Finding the pressure at which Ti (hcp) reaches a chosen c-axis product of resistivity and mean free path

Using the unnamed code with r2SCAN, several runs were made to find the pressure at which Ti (hcp) has a c-axis product of resistivity and mean free path of 10.139 ×10⁻¹⁶ Ω m², allowing a difference of 0.020 ×10⁻¹⁶ Ω m². No settings other than 0, 1.5, 3 and 4.5 GPa can be used in the calculations.

Starting at 0 GPa, the calculated value is 10.480 ×10⁻¹⁶ Ω m². Since the first result was too high and it came from the setting at the very end of the range, the search had to move in the only direction left. This led to 3 GPa, which gave 10.256 ×10⁻¹⁶ Ω m².

From the last two runs, a straight line would reach the target near 4.6 GPa. Since the nearest available setting is 4.5 GPa, the next run uses it and gives 10.153 ×10⁻¹⁶ Ω m². Since this lies within the tolerance, no further runs are needed.